Target band gap for In4Se3S (P3m1): a search over biaxial strain in the (0001) plane

Using VASP with PBE+D4, the search determines the biaxial strain in the (0001) plane at which the band gap of In4Se3S (P3m1) equals 0.598 eV, within a tolerance of 0.030 eV. A prior relaxation with PBE+D3(BJ) provided the crystal structures on which these calculations are based. No runs can be made between the listed settings, which are -2, -1, 0 and +1 %.

At +1 %, the starting point, the result is 0.228 eV.

With the starting setting at the edge of what is available and its result below the target, the search can only proceed in one direction. It moves to -1 %, where the calculation returns 0.578 eV.

This meets the target within the allowed tolerance, and the search ends with two runs in total.